We sought the biaxial strain in the (0001) plane at which the mean nearest-neighbour distance of AlGaInP3 (P3m1) reaches 2.4348 Å, within 0.0006 Å, using GFN1-xTB calculations in tblite 0.8.0. Runs can be carried out only at 0, +1, +2 and +3 %, with no intermediate settings.

A first calculation at 0 % gives a value of 2.4229 Å. It is known that stretching a crystal usually moves its atoms apart. As the value reached so far is too low, the search moves to the side this points to, where +1 % gives 2.4275 Å. A straight line through the last two runs reaches the target at about +2.6 %. The nearest available setting is +3 %, which gives 2.4348 Å. The value is within the tolerance, which ends the search.